Suppose we want the band gap of MoS2 (P6_3/mmc) to be 0.55 eV, within 0.02 eV. At which pressure does this happen? We find out through calculations with TPSS, run in Quantum ESPRESSO. The structures used here were not relaxed with the same method but had been relaxed beforehand with PBE+D3(BJ). Only 0, 1.5, 3 and 4.5 GPa are available as settings for the runs, and any answer must be chosen from among them.

The first run is made at 0 GPa and gives a value of 0.78 eV. Since the first run sat at the edge of the available settings and its value was too high, all remaining candidates lie on one side. Of these, 3 GPa comes next, and it gives 0.58 eV. The value moved toward the target without reaching it, so we take a further step to 4.5 GPa. The result is 0.50 eV. Here the search ends without a match. The settings 3 GPa and 4.5 GPa sit next to each other, and the target 0.55 eV falls between their results, but both miss it by more than the tolerance allows. The nearest is 3 GPa, which gives 0.58 eV, and drawing a straight line between the two results suggests the target would be met at about 3.6 GPa.